Strain along [1-100] under uniaxial stress required for a target volume per atom in CdCu2SnO4 (P-3m1)

Target: a volume per atom of 14.28 Å³ for CdCu2SnO4 (P-3m1), to within 0.01 Å³. Variable: strain along [1-100] under uniaxial stress. Calculations: PBEsol, VASP 6.6.1. Calculations are available only at -3, -2, -1 and 0 %.

The first run, at 0 %, gives 14.47 Å³.

It is known that stretching a crystal usually gives it more volume. As the value so far is too high, the search continued with -1 %. The result was 14.41 Å³.

A straight line through the last two results puts the target near -3.2 %. At -3 %, the nearest setting available, the value is 14.28 Å³.

This is within the tolerance of the target, and the search ends.